The task was to find, among 8 films that contain mercury, one whose electron affinity was 4.0 eV within 0.1 eV. Candidates were calculated one at a time with PBEsol in VASP. Values of band gap for all candidates were already available from earlier calculations:

| candidate | crystal structure | film | band gap (eV) |
|---|---|---|---|
| CdHgTeSe(11-20) | P3m1 | 6.7 Å | 1.275 |
| Hg5Te3Se2(110) | – | 12 Å, Se at the surface | 0.212 |
| Hg2SeS(110) | – | 9 Å, S at the surface | 0.555 |
| Cd3Hg2Se5(100) | I-4m2 | 6.5 Å | 1.006 |
| MgCdHgTe3(010) | Imm2 | 4.6 Å | 1.649 |
| Hg2TeSe(110) | Pmc2_1 | 7.8 Å | 0.609 |
| ZnHg4Se5(11-20) | R3m | 8.5 Å | 0.722 |
| K2HgO2(100) | I4/mmm | 5.8 Å | 0.566 |

In earlier results for films that contain mercury, the electron affinity was mostly smaller when the band gap was larger. The candidates were chosen with this in mind.

The first candidate was ZnHg4Se5(11-20), with an electron affinity of 4.7 eV. This was too high, so the next candidate had a larger band gap: CdHgTeSe(11-20), at 1.275 eV. It gave 4.2 eV. A linear estimate from the last two results gave a band gap of about 1.496 eV. The closest remaining candidate was MgCdHgTe3(010) (1.649 eV), which gave 3.7 eV. The results from three runs and the search rule narrowed the band gap of the wanted crystal to between 1.275 eV and 1.649 eV. No untried candidate fell inside those bounds, so the search ended without a find. The closest value obtained was 4.2 eV, for CdHgTeSe(11-20).